We have 11 crystals that contain tin. We want one whose band gap is 4.217 eV, give or take 0.200 eV. Candidates are calculated one by one with HSE06 in the unnamed plane-wave code. The structures were relaxed beforehand with r2SCAN. The mean atomic mass is already known for every candidate. It is listed below.

| candidate | structure | mean atomic mass (u) |
|---|---|---|
| CdCu2SnSe4 | I-42m | 84 |
| MgSnP | P4/nmm | 58 |
| Sn2Se3S | C2 | 84 |
| ZnSn2Pb3Te6 | C2/m | 141 |
| CaCdSn2P4 | I-4 | 64 |
| ZrSn2Pb3O9 | Cmmm | 73 |
| La3SnO | Pm-3m | 110 |
| AgAuPd2Sn | P3m1 | 127 |
| HfSn3O8 | C222 | 55 |
| AgPd2Sn | P4/mmm | 110 |
| CsKSn4Cl10 | I422 | 63 |

For crystals that contain tin, earlier results link mean atomic mass and band gap. Where the mean atomic mass is higher, the band gap is mostly smaller. That steers the search. The first candidate is CdCu2SnSe4. Its band gap comes out at 0.620 eV. This is below the target. Next comes HfSn3O8, whose mean atomic mass is lower: 55 u. It gives 4.228 eV. This is the crystal we were looking for.